For Ga2TeSe (P-6m2), the question was at which pressure its minimum optical phonon frequency would equal 29.7 cm⁻¹, to within 0.7 cm⁻¹. Runs with PBE+D3(BJ) in the unnamed code were made to answer it. Only the settings 0, 1, 2, 3 and 4 GPa were available for the runs.

At 3 GPa, the first run gave 32.3 cm⁻¹. The value was too high. Since one run alone did not show which way to go, a second run followed at 2 GPa, giving 29.2 cm⁻¹. That value was close enough to 29.7 cm⁻¹, and no further runs were made. In total the search took two runs.